## Finding a wanted formation energy among crystals of space group I4_1/amd

The task is to identify, from 15 crystals of space group I4_1/amd, a crystal whose formation energy equals -1.1183 eV/atom within 0.1000 eV/atom. I proceed candidate by candidate, calculating the formation energy with PBEsol in GPAW 26.7.0.

For each candidate I already have the volume per atom from previous calculations, which the following table lists.

| candidate | volume per atom (Å³) |
|---|---|
| LaVO4 | 15.0 |
| TaBO4 | 8.9 |
| TaO2 | 11.7 |
| Hg2Ge | 22.7 |
| SrAg2O2 | 16.4 |
| ScPO4 | 10.5 |
| Cu2SiO4 | 10.5 |
| BaSi2 | 24.8 |
| YVO4 | 13.1 |
| LuPO4 | 11.5 |
| VW | 14.4 |
| Ge2C | 15.3 |
| MgZnO2 | 9.5 |
| Si2Ge | 21.0 |
| BaAg2O2 | 18.2 |

In earlier results for crystals of space group I4_1/amd, the volume per atom and the formation energy have mostly risen together, a larger volume per atom going with a higher formation energy. I follow this trend in picking the next candidate.

I began with TaO2, for which the formation energy comes out as -2.6330 eV/atom. This is too low, so I turned to a crystal with a larger volume per atom: SrAg2O2, whose volume per atom is 16.4 Å³. It gives -1.1579 eV/atom. That matches the target of -1.1183 eV/atom, and the search among the crystals is complete.